**Matching a desired gap between filled and empty levels within a set of point defects in crystals that contain oxygen**

In this example we ask which of 8 point defects in crystals that contain oxygen has a gap between filled and empty levels of 1.19 eV, within 0.05 eV. The gap between filled and empty levels is calculated for one candidate at a time, using r2SCAN in GPAW. The table below lists the distance to the site's neighbours of each candidate, as known from earlier calculations.

| candidate | crystal structure | defect | mean distance to neighbours (Å) |
|---|---|---|---|
| MgO | rock salt | Zn-doped, cell of 32 atoms | 2.130 |
| Al6O | R-3m | F-doped, cell of 28 atoms | 1.964 |
| Zr3TiO8 | I-42m | Cl-doped, cell of 24 atoms | 2.585 |
| Ba2ZrSnO6 | P4/mmm | 16.7% N | 2.113 |
| ZrSO | P4/nmm | Se-doped, cell of 24 atoms | 2.945 |
| TiGeO4 | I4_1/a | Nb-doped, cell of 24 atoms | 2.102 |
| NbAsO5 | P4/nmm | Mo-doped, cell of 28 atoms | 1.781 |
| ZnO | zinc blende | Se-doped, cell of 32 atoms | 2.339 |

Earlier results for point defects in crystals that contain oxygen show that those with a larger distance to the site's neighbours mostly have a larger gap between filled and empty levels. We use this trend to guide our choice.

We begin with Ba2ZrSnO6 with 16.7% N. Its gap between filled and empty levels comes out as 0.00 eV. This is too low, so we next choose a crystal with a larger distance to the site's neighbours: Cl-doped Zr3TiO8, whose distance to the site's neighbours is 2.585 Å. It gives 0.46 eV. Since the value is too low, the next candidate should have a larger distance to the site's neighbours. We take Se-doped ZrSO (2.945 Å) and find 1.17 eV. This crystal meets the target within the tolerance, which concludes the search.